## Which of the crystals that contain gallium has the wanted band gap

Which of 9 crystals that contain gallium has a band gap of 1.350 eV, within 0.100 eV? The band gap is calculated for one candidate at a time with r2SCAN in GPAW. Before these calculations, the crystal structures had been relaxed with PBEsol. The mean atomic mass of each candidate is already known and listed below.

| candidate | structure | mean atomic mass (u) |
|---|---|---|
| GaInSbAs | Pmm2 | 95.3 |
| AlGa5N6 | P31m | 38.3 |
| Ga5InAs2P4 | P1 | 61.4 |
| Ga3InO6 | R-3 | 42.0 |
| Ga3SbAs2 | Imm2 | 80.1 |
| GaSb11 | Cm | 117.4 |
| Al2Ga5InN8 | I-4m2 | 39.3 |
| AlGaAsP | P-4m2 | 50.7 |
| Al3Ga3As2P4 | Cm | 47.0 |

Among crystals that contain gallium, a higher mean atomic mass has mostly gone with a smaller band gap in earlier results, and the search uses this. We begin with GaInSbAs. Its band gap comes out as 0.000 eV. To raise the result, we choose Ga5InAs2P4, whose mean atomic mass of 61.4 u is lower. The calculation gives 1.411 eV. This crystal is therefore the one sought, and the search ends after two runs.